## Finding the strain along [001] under uniaxial stress that gives ZrHf3S8 (C2/m) the right mean nearest-neighbour distance

At what strain along [001] under uniaxial stress does ZrHf3S8 (C2/m) arrive at a mean nearest-neighbour distance of 2.5453 Å, give or take 0.0004 Å? The search below answers this with PBE+D3(BJ) calculations in GPAW. Runs are available at -0.8, 0, +0.8 and +1.6 % and at no other settings.

Starting at 0 %, the calculation returns 2.5417 Å. So far the result is too low. Physics offers a guide here: stretching a crystal usually moves its atoms apart. Following that hint, the next run uses +1.6 % and yields 2.5454 Å. The result sits close enough to the target to count as a hit, and the search finishes after two runs.